Using UPET with PET-OMat-S, I went through 10 films that contain tin one at a time to find one with a surface energy of 0.524 J/m², within 0.030 J/m².

The table lists the mean nearest-neighbour distance of each candidate, known from previous calculations.

```
candidate          crystal structure    film  mean nearest-neighbour distance (Å)
PtSn4(110)                      Ccce  11.2 Å                                 2.75
Sn4PbSe5(110)                 I4/mmm   9.0 Å                                 2.94
Cu3Sn(100)                      Pmmn   8.5 Å                                 2.63
HgSnN2(11-20)                   P3m1   7.1 Å                                 2.08
Li2AuSn(110)                   F-43m   4.6 Å                                 2.68
CuAuSn(001)                   I4/mmm  19.2 Å                                 2.74
CuAuSn2(11-20)                 P-3m1   8.6 Å                                 2.67
GeSn2Te2Se(11-20)               P3m1   8.7 Å                                 2.81
SnSe(110)                  rock salt  14.9 Å                                 2.91
TaSn2(101)                    I4/mcm  10.8 Å                                 2.85
```

The choice leans on earlier results for films that contain tin, where a larger mean nearest-neighbour distance has mostly meant a lower surface energy.

Candidate 1 is Sn4PbSe5(110), with a surface energy of 0.184 J/m². The result is below the target, so the next candidate should have a smaller mean nearest-neighbour distance. CuAuSn2(11-20) has 2.67 Å and comes out at 0.686 J/m². A linear estimate from the two most recent results suggests a mean nearest-neighbour distance of approximately 2.76 Å. The nearest remaining candidate is PtSn4(110), with 2.75 Å, which yields 0.519 J/m². That is the one. Finished after three runs.